**Setting the volume per atom of TiGeO4 (F-43m) through the pressure**

Which pressure brings the volume per atom of TiGeO4 (F-43m) to 22.3 Å³ within 0.1 Å³? PBEsol runs in VASP 6.6.1 decide it. The settings are limited to 0, 1.5, 3, 4.5 and 6 GPa.

Run 1, at 3 GPa, gives 22.0 Å³.

Pressure lowers the volume per atom. With the value too low, this points to 1.5 GPa, which gives 22.3 Å³. That meets the target of 22.3 Å³ within tolerance after two runs. Search complete.